Our goal: tune the pressure until the mean nearest-neighbour distance of AlB2N3 (Cmcm) comes to 1.488 Å, to within 0.001 Å. Each run is a rev-vdW-DF2 calculation done in VASP. The list of possible settings is short: 0, 2, 4 and 8 GPa. Nothing outside that list can be run.

First we try 0 GPa. The result is 1.492 Å. The result is too high. It helps to recall that pressure usually brings the atoms closer together. Following that, we try 4 GPa, which gives 1.485 Å.

A straight line through the two most recent points crosses the target at about 2.3 GPa. Running at the nearest setting, 2 GPa, gives 1.488 Å. That is within the tolerance, and the search stops after three runs.